I want the strain along [001] under uniaxial stress at which Sr2TiO4 (I4/mmm) has a mean nearest-neighbour distance of 2.1147 Å, to within 0.0006 Å. The runs are rigid-ion Morse calculations in LAMMPS. Runs are possible at -1.5, -1, -0.5 and 0 % only, so I have to work with those points.

Starting point: 0 %, giving 2.1196 Å. The value so far is too high. Since stretching a crystal usually moves its atoms apart, I moved to -1 %, which gives 2.1109 Å. Taking the last two points as a straight line puts the target at roughly -0.56 %, so I go to -0.5 %, the nearest setting. It gives 2.1151 Å. Close enough to 2.1147 Å. I stop the search after three runs.

The table below gives every run in the order it was made.

```
strain (%)  mean nearest-neighbour distance (Å)
0                                        2.1196
-1                                       2.1109
-0.5                                     2.1151
```